In this protocol the biaxial strain in the (0001) plane is varied until the in-plane stress of NiS (NiAs type), calculated with PBEsol in VASP, matches -5.999 GPa within 0.600 GPa. Only the settings -2.4, -1.2, +1.2 and +2.4 % are admissible in the runs, which means that the search proceeds over these values alone.

The search opens with a run at +2.4 %, which gives 5.846 GPa. As the current result is too high and more stretching needs more tensile stress, the search continues on the side this indicates, with -1.2 %. That run gives -3.017 GPa. From a straight line through the last two points, the target should lie at about -2.4 %. The closest setting that can be used is -2.4 %, which yields -5.950 GPa. That is close enough to the target, so the search stops at this point, having taken three runs.